Finding the share of B replaced by C that gives Fe2B (I4/mcm) a chosen lattice parameter a

The share of B replaced by C is varied until the lattice parameter a of Fe2B (I4/mcm), calculated with PBEsol in the unnamed code, lies within 0.0020 Å of 4.9601 Å. Calculations are available only at 0, 6.25, 12.5 and 25 %.

The first run, at 25 %, gives 4.9484 Å. Too low at the end of the range: the first run leaves only one side to search. Running 12.5 % next gives 4.9606 Å. This is within the tolerance, so the search ends after two runs. Interpolating between the runs gives about 13.01 % for exactly 4.9601 Å.